We seek the pressure that brings the band gap of K2TeOF4 (Cmcm) to 4.68 eV. The tolerance is 0.01 eV. Calculations use PBE+D3 in CP2K 2026.2. All geometries had been optimized with r2SCAN before this work. Calculations are available only at 0, 1.5, 3 and 4.5 GPa.

The first run, at 0 GPa, gives 4.82 eV. The search began at an end of the available settings. That result exceeds the target. The next candidate is 1.5 GPa, on the only side left. It yields 4.75 eV. A straight line through the last two points meets the target near 3.0 GPa. We take 3 GPa, the nearest setting, which gives 4.68 eV. The target is reached within the tolerance. In total, three runs were made.